**The isotopically pure lattice thermal conductivity at 300 K of AlInO3 (R3m) as a function of biaxial strain in the (0001) plane**

At which biaxial strain in the (0001) plane does the isotopically pure lattice thermal conductivity at 300 K of AlInO3 (R3m) reach 30.4 W/(m K), within 0.2 W/(m K)? Calculations with PET-OMAD-S+D3(BJ) in UPET are used to answer this. Calculations are available at -1.5, -1, -0.5 and 0 % and at no other settings.

The first run, at −1.5 %, gives 34.7 W/(m K). Too high a value from the first run, made at the end of the available range, leaves only one direction open. The next run therefore uses −0.5 % and gives 31.9 W/(m K).

Drawing a straight line through the two latest points, one expects the target at roughly +0.04 %. At 0 %, the nearest setting available, the calculation gives 30.3 W/(m K). This lies within the tolerance of the target, and the search ends after three runs.

Gathered here, in the order of their execution, are all the runs described in this section.

```
strain (%)  lattice thermal conductivity at 300 K, single isotopes (W/(m K))
−1.5                                                                    34.7
−0.5                                                                    31.9
0                                                                       30.3
```